One by one, 12 crystals that contain silicon are calculated with PBE in GPAW 26.7.0, with the goal of finding a formation energy of -0.486 eV/atom within 0.100 eV/atom. As a starting point, the following table gives the volume per atom of each candidate, taken from earlier calculations.

```
candidate            volume per atom (Å³)
Mg3In3SiGe (P1)                     23.39
Si6GeSn (R3m)                       22.53
NbCo2NiSi2 (Pmn2_1)                 12.46
Si2SnPb5 (Cm)                       35.77
NiPt3Si4 (I4mm)                     14.18
Mg2ZrSiO6 (R3)                      10.27
TiSi7C8 (P3m1)                      10.89
RuSi (NiAs type)                    14.40
SiGe4 (C2/m)                        23.17
Si2C (C222_1)                       12.48
Al2SiO5 (P-1)                        9.58
W3MoSi7Ge (I4mm)                    13.90
```

Earlier results give a useful pointer here: among crystals that contain silicon, those with a larger volume per atom tend, in most cases, to have a higher formation energy as well. We begin with Si2SnPb5, for which the calculation gives 0.289 eV/atom. This is too high, so a crystal with a smaller volume per atom is chosen next: Mg3In3SiGe, with a volume per atom of 23.39 Å³. It gives 0.033 eV/atom. Being above the target, this result leads us to Si6GeSn, which has a smaller volume per atom of 22.53 Å³. The calculation returns 0.077 eV/atom. Against the guiding tendency, Si6GeSn ends up further from the target, a reminder that the volume per atom is not all that counts. We carry on. Since the value is too high, we move to a crystal with a smaller volume per atom, namely RuSi at 14.40 Å³. Its result is -0.374 eV/atom. Drawing a straight line through the two most recent results, the target corresponds to a volume per atom of roughly 12.38 Å³. Of the candidates left, NbCo2NiSi2 (12.46 Å³) is nearest, and its result is -0.523 eV/atom. That crystal meets the target within the tolerance, so the search concludes here, having taken five runs.